A search was made for the share of Na replaced by K at which the lattice parameter a of NaH (rock salt) equals 5.53 Å to within 0.03 Å, using PBEsol as implemented in VASP 6.6.1. Calculations are available only at 0, 25, 50, 75 and 100 %, so the search is confined to these settings.

Starting at 25 %, the calculation gives 5.06 Å. Since the value falls short of the target and one run gives no indication of direction, the next calculation is placed at 75 %, yielding 5.45 Å.

Since the change was in the right direction but too small, a run at 100 % follows, which gives 5.60 Å. Although the target of 5.53 Å lies between the values obtained at the neighbouring settings 75 % and 100 %, neither value is within the tolerance, so the search found no setting. The nearest result, 5.60 Å, belongs to 100 %, and interpolating along a straight line gives about 88 % as the point where the target would be reached.